### Nb3Sb2 (R-3m): adjusting the pressure to reach a given volume per atom

The task is to find the pressure at which Nb3Sb2 (R-3m) has a volume per atom of 20.83 Å³, to within 0.03 Å³, using calculations with r2SCAN+D3(BJ)-ATM in the unnamed code. The calculations in this exercise can only be run at the following settings: 0, 1, 2 and 4 GPa.

We begin with a run at 0 GPa, which gives 21.14 Å³. Our current result is too high, and we know that pressure lowers the volume per atom. This tells us which side of the range to search, and the next run, with 1 GPa, gives 20.98 Å³.

If we draw a straight line through the two most recent results, it meets the target near 1.9 GPa. We therefore run at 2 GPa, the closest setting we can use, and get 20.83 Å³. This result is within the tolerance, which completes the search.